We wish to identify which of 13 crystals of three elements comes within 0.1 eV of a band gap of 0.8 eV. Each candidate is calculated separately in Quantum ESPRESSO 7.5 with LDA. The crystal structures used here had previously been relaxed with PBEsol. The table below gives the mean atomic mass of each candidate, which is known in advance.

| candidate | structure | mean atomic mass (u) |
|---|---|---|
| Al4AsP3 | I-42m | 34.47 |
| Nb2CN | P4/mmm | 52.96 |
| ScAl5N6 | P3m1 | 21.99 |
| LiSi2N3 | Cmc2_1 | 17.52 |
| Zr3Hf2O10 | R-3m | 52.71 |
| MgAs2O6 | P4_2/mnm | 30.02 |
| TaPbSe2 | P-6m2 | 136.52 |
| RbBaI3 | Pnma | 120.70 |
| LiZnN | half-Heusler | 28.78 |
| NaSrAs | P-62m | 61.84 |
| SrMg2Pb | P4/mmm | 85.86 |
| BSb3As4 | Amm2 | 84.47 |
| CaAuAs | P6_3/mmc | 103.99 |

It helps to know a trend seen in earlier results for crystals of three elements: a higher mean atomic mass usually comes with a smaller band gap. We rely on this trend when picking candidates.

The first candidate is SrMg2Pb, with a calculated band gap of 0.0 eV. This is too low, so we next choose a crystal with a lower mean atomic mass: NaSrAs, whose mean atomic mass is 61.84 u. It gives 0.8 eV. This is the crystal we were looking for, and the search ends here after two runs.